At what strain along [110] under uniaxial stress does ScIrSi3 (I4mm) attain a density of 6.52 g/cm³, to within 0.01 g/cm³? Calculations with PBE in CP2K are used to answer this. Calculations are available only at the following settings: 0, +1.5, +3 and +4.5 %.

The first run, at +1.5 %, gives 6.49 g/cm³. So far the value is too low. It is known that stretching a crystal usually lowers its density. The search therefore moves to 0 %, and the result is 6.52 g/cm³. The target of 6.52 g/cm³ is thereby met within the tolerance, and the search stops here.